# Which biaxial strain in the (111) plane sets the Fermi velocity of HfN (rock salt) to a given value

Calculations with PBEsol in VASP 6.6.1 were used to find the biaxial strain in the (111) plane at which the Fermi velocity of HfN (rock salt) is 10.870 ×10⁵ m/s, within 0.020 ×10⁵ m/s. Only 0, +1.2, +2.4 and +3.6 % can be run, and nothing in between.

I began at 0 % and got 11.062 ×10⁵ m/s. Too high at the extreme setting means the remaining settings are all on one side. The next run uses +1.2 % and returns 10.882 ×10⁵ m/s. The target was 10.870 ×10⁵ m/s, and this result is within the tolerance, which ends the search.